Finding the strain along [100] under uniaxial stress at which TiVGe4 (F222) reaches a set volume per atom

We look for the strain along [100] under uniaxial stress that brings the volume per atom of TiVGe4 (F222) to 15.132 Å³, within 0.020 Å³, calculating each setting with PET-MAD-S 1.6 in UPET. We can only run the calculations at -1.6, -0.8, 0, +0.8 and +1.6 %.

The search opens with a run at 0 %, which gives 15.044 Å³.
The current value is too low. From physics, stretching a crystal usually gives it more volume. That points us to +1.6 %, and the run gives 15.199 Å³.
Following a straight line through the two latest results, the target should lie near +0.91 %. The run at +0.8 %, the nearest setting, gives 15.120 Å³.
The result matches the target within the tolerance, so we stop here.